It was to be found at which share of Si replaced by Ge the lattice parameter c of SiO2 (P6_3/mmc) comes to 8.711 Å, within 0.030 Å. For this, calculations were run with rigid-ion Morse in LAMMPS. The settings at which runs are possible are limited to 0, 25, 50, 75 and 100 %.

A value of 8.861 Å was obtained from the first run, at 50 %.
Too high a value was obtained, and one run does not show which way to go. A second run at 0 % gave 8.561 Å.
The last two runs, joined by a straight line, reach the target at about 25 %. The run at 25 %, the nearest available setting, gave 8.727 Å.
This agrees with the target of 8.711 Å within the tolerance. In total, three runs were made.